The search varies the biaxial strain in the (0001) plane until the in-plane stress of HfS2 (CdI2 type) matches -6.0 GPa within 0.5 GPa, using LDA in Quantum ESPRESSO 7.5. Only the settings -3, -1.5, +1.5 and +3 % are available for this search.

The first run, at +3 %, gives 4.7 GPa. So far the result is too high, and more stretching needs more tensile stress. The next run therefore uses -1.5 % and yields -2.8 GPa.

A straight line through the two latest results meets the target near -3.4 %. The closest available setting is -3 %, which gives -6.0 GPa. This lies within the tolerance, so the search stops here.